**Finding the right pressure for a chosen lattice thermal conductivity at 300 K in SrTe (rock salt)**

We look for the pressure that gives SrTe (rock salt) a lattice thermal conductivity at 300 K of 9.89 W/(m K), within 0.30 W/(m K). Each run is a PBEsol calculation in VASP 6.6.1. Runs were possible at a fixed set of settings only. These were 0, 1, 2 and 4 GPa.

The first run is at 0 GPa. It gives 9.22 W/(m K). The first run sat at one end of the range of settings, and its value was too low. That leaves only settings on one side. The next run uses 1 GPa. It gives 10.91 W/(m K). The search ends without a match. The target of 9.89 W/(m K) lies between the results for 0 GPa and 1 GPa, two neighbouring settings. Neither result is within the tolerance. The closest is 0 GPa, with 9.22 W/(m K). A straight line between the two results reaches the target at about 0.4 GPa.